Finding the biaxial strain in the (001) plane that gives Hf2SiSnO8 (I-4m2) a chosen band gap

This section determines the biaxial strain in the (001) plane that brings the band gap of Hf2SiSnO8 (I-4m2) to 3.25 eV within 0.01 eV. The calculations use PBE in CP2K 2026.2. The setting must come from the list 0, +1, +2 and +3 %, as these are the only values at which a run is possible.

The search opens with a run at 0 %. It yields 3.40 eV. An extreme setting starts the search, and its result exceeds the target. This leaves candidates on one side only. Among them, +1 % comes next and gives 3.36 eV. A straight line through the two latest runs meets the target near +3.7 %. The closest setting on offer is +3 %. It returns 3.25 eV. With this value inside the tolerance, the search stops. It takes three runs in all.